Using SevenNet-l3i5 in SevenNet 0.13.0, we look for the biaxial strain in the (001) plane that brings the volume per atom of Hf2SiSnO8 (I-4m2) to 12.362 Å³, within 0.030 Å³. The set of possible runs is fixed: 0, +1, +2 and +3 %.

The search begins with a run at 0 %, giving 12.192 Å³. So far the result is too low, and we know that stretching a crystal usually gives it more volume. That points to +2 % as the next setting. It gives 12.535 Å³. From a straight line through the last two runs, the target should lie near +1.0 %. A run at +1 %, the nearest setting on offer, gives 12.362 Å³. This meets the target of 12.362 Å³ within the tolerance, so no further runs are needed.